Searching crystals of space group Pna2_1 for a target formation energy

Which of 10 crystals of space group Pna2_1 has a formation energy of -2.767 eV/atom, to within 0.100 eV/atom? We calculate the formation energy one candidate at a time with SevenNet-l3i5 in SevenNet.

Here are the volumes per atom of the candidates, from calculations done before.

```
candidate  volume per atom (Å³)
LiAlO2                    10.46
MgSiAs2                   24.23
InAgS2                    25.36
LiGaO2                    11.24
MgGeP2                    22.64
MgGeAs2                   25.63
ZnSnN2                    13.96
LiInS2                    23.55
MgSiN2                    10.85
CsAlSiO4                  16.99
```

For crystals of space group Pna2_1, earlier results suggest that the volume per atom and the formation energy tend to rise together. That helps in choosing which candidate to try.

First we calculate LiGaO2 and obtain -2.033 eV/atom.

We need a lower value, so we choose LiAlO2 with its smaller volume per atom of 10.46 Å³. It gives -2.748 eV/atom.

The search ends here, since this crystal is the one sought.